## Thickness of a hydrogen-capped film with (10-11) faces as a control on the electron affinity of Si (R-3)

This section traces a search for the thickness of a hydrogen-capped film with (10-11) faces at which the electron affinity of Si (R-3) equals 3.594 eV, within 0.030 eV, based on LDA calculations performed in CP2K. The structures used here had previously been relaxed with PBE. No settings other than 5.8, 10.5, 15.1 and 19.8 Å were considered in the runs.

We begin at 19.8 Å, where the calculation yields 4.087 eV. Starting from an end setting, the search obtained a value above the target, so only settings on the opposite side remain under consideration. Of these, 10.5 Å is taken next and gives 3.925 eV. That moved toward the target without reaching it. Continuing in the same direction to 5.8 Å gives 3.576 eV. With the result now inside the tolerance, the search ends. It required three runs in all.